The question is this. At which pressure does the density of CuSiO3 (Pmn2_1) reach 3.96 g/cm³, within 0.01 g/cm³? Calculations with PBE+D3(BJ) in the unnamed code will answer it. The choice of setting is limited. A run can be made at 0, 0.5, 1, 1.5 and 2 GPa only.

A first calculation at 0.5 GPa yields 3.85 g/cm³. So far the result is too low. It is known that pressure raises the density. The search therefore moves to 1 GPa. The value there is 3.91 g/cm³. The last two runs define a straight line. It meets the target at roughly 1.42 GPa. The closest setting available is 1.5 GPa, with a result of 3.96 g/cm³. That value falls within the tolerance, and the search stops here.